# The bulk modulus of crystals that contain hafnium and the search for a match

This search runs through 10 crystals that contain hafnium, one calculation at a time, until one has a bulk modulus of 56.09 GPa, within 4.00 GPa. All calculations use MACE-MPA-0 in MACE.

For each of the candidates, the volume per atom is known from previous calculations:

\begin{tabular}{lr}
\hline
candidate & volume per atom (Å³) \\
\hline
Zr2Hf3TiN6 (C2/m) & 11.586 \\
HfMoSi4 (P4/mmm) & 14.355 \\
ZrHf2TiN4 (P2/m) & 11.379 \\
Zr3Hf2N5 (C2/m) & 12.006 \\
Zr2Hf2SnS10 (R-3m) & 20.056 \\
Zr2HfN3 (C2/m) & 12.045 \\
HfTaNbSi6 (P2) & 15.064 \\
Hf4Hg3SnO12 (Im-3) & 13.377 \\
Zr4HfWN6 (Pm) & 11.850 \\
ZrHfO4 (I-4m2) & 14.634 \\
\hline
\end{tabular}

Among crystals that contain hafnium, a larger volume per atom has mostly gone together with a lower bulk modulus in earlier results, and the search makes use of this. Starting with HfTaNbSi6, we find a bulk modulus of 211.73 GPa. This is too high, so the next candidate should have a larger volume per atom: Zr2Hf2SnS10, with 20.056 Å³. It gives 54.29 GPa. The value now falls within the accepted range around the target, so this is the crystal the search was after.